Target: a minimum direct gap of 1.79 eV for GaAlAs2 (P3m1), to within 0.03 eV. Variable: thickness of a film with (11-20) faces. Calculations: r2SCAN, the unnamed code. Calculations are available only at 4, 8, 12 and 16 Å.

Run 1: 4 Å, result 2.29 eV.

Run 1 was placed at a boundary setting and returned a value above the target. All remaining candidates lie on one side of it. The next run, at 8 Å, returned 2.07 eV.

The value moved toward the target without reaching it, so the setting is taken further, to 16 Å. Result: 1.64 eV.

With the target between the values at 8 Å and 16 Å, the next setting is 12 Å, giving 1.80 eV.

This satisfies the tolerance for the target value 1.79 eV, and the search ends after four runs.